To find the biaxial strain in the (0001) plane for which the mean nearest-neighbour distance of SiC (R3m) is 1.893 Å (within 0.001 Å), I ran a series of PBEsol calculations in the unnamed plane-wave code. Only -1, -0.5, 0, +0.5 and +1 % can be used as settings.

A first run at 0 % results in 1.885 Å.

At this point the result was too low. It is known that stretching a crystal usually moves its atoms apart, so the next run used +1 % and gave 1.893 Å. This falls within the tolerance, which ends the search after two runs.